The target is a lattice parameter a of 4.9362 Å (within 0.0040 Å) for TaIrO4 (P2_1/c). Calculations with PBEsol in the unnamed plane-wave code locate the required pressure. Runs are available at 0, 5, 10, 15 and 20 GPa and at no intermediate values.

A first calculation at 0 GPa returns 4.9810 Å. The value so far is too high. Since pressure usually shortens the lattice parameters, the next run uses 10 GPa and gives 4.9349 Å. This value is within the tolerance, and the search stops here after two runs.